# Choice of the biaxial strain in the (10-10) plane for a given volume per atom of SiGe5N8 (R-3m)

We search for the biaxial strain in the (10-10) plane that brings the volume per atom of SiGe5N8 (R-3m) to 9.53 Å³ ± 0.03 Å³. All runs use PBEsol in VASP. Only the settings -2, -1, 0, +1 and +2 % can be used.

The first run, at 0 %, gives 9.66 Å³. The last result is too high, and stretching a crystal usually gives it more volume. The next setting is -2 %. It yields 9.37 Å³.

A linear estimate from the last two runs puts the target near -0.9 %. We run at -1 %, the closest setting, and get 9.51 Å³. This is within the tolerance, so the search ends.